This search aims to find the biaxial strain in the (0001) plane at which GaGe2SbTe5 (P3m1) attains a strain normal to the plane of 2.2 %, to within 0.2 %, using vdW-DF-C09 calculations in SIESTA. Runs were possible at -2, -1, +1 and +2 % and at no other settings, which limits the question to these points.

Starting at +1 %, the calculation returns −1.1 %.

The value so far was too low. Because a crystal that is stretched in a plane usually gets thinner across it, the next run used −2 %, which gave 2.2 %.

This lies within the tolerance, so the search ends here.